## Searching crystals of space group R3m for a wanted band gap

The target was a band gap of 0.25 eV, within 0.02 eV. The candidates were 12 crystals of space group R3m. I calculated one at a time, with rSCAN in VASP 6.6.1. The structures were relaxed with rev-vdW-DF2 before these calculations. Each candidate's mean atomic mass was already available:

```
candidate,mean atomic mass (u)
In2GeSnTe5,117.66
GaB4As5,48.76
Sc2GeSnTe5,102.14
ScGeSbTe4,107.11
BiSbTe2Se,132.98
Ge2BiSbTe5,123.78
GeSb2Te2S2,90.78
GeBiSbTe4,130.54
Si7GeC6,24.38
GeBi2Te4,143.00
GeSb2Se4,90.29
GeBiSbSe4,102.75
```

I chose by mean atomic mass. In earlier results for crystals of space group R3m, crystals with a higher mean atomic mass mostly have a larger band gap.

The first run was for Si7GeC6. It gave a band gap of 0.00 eV.

That is too low, so I picked a crystal with a higher mean atomic mass: GaB4As5, at 48.76 u. It gave 0.00 eV.

That falls short. A crystal with a higher mean atomic mass should help, so I ran GeSb2Te2S2, whose mean atomic mass is 90.78 u. It gave 0.26 eV.

GeSb2Te2S2 hits the target at 0.26 eV, after three runs.